Using MACE 0.3.16 with MACE-MPA-0, we search for the share of C replaced by Ge at which the volume per atom of C (diamond) equals 7.34 Å³, allowing 0.50 Å³. Runs can be performed at 0, 12.5, 62.5, 87.5 and 100 %, but not at any intermediate setting.

At 100 %, the first result is 23.38 Å³. A value that is too high at an end setting leaves only one direction open. Moving that way, we try 87.5 % next and find 19.91 Å³. A straight line through the last two runs reaches the target at about 42 %. The nearest available setting, 62.5 %, gives 14.59 Å³. The last two runs suggest, on a straight line, a setting of about 28 %. We use 12.5 % and get 7.09 Å³. This is within the tolerance, so the search ends here after four runs.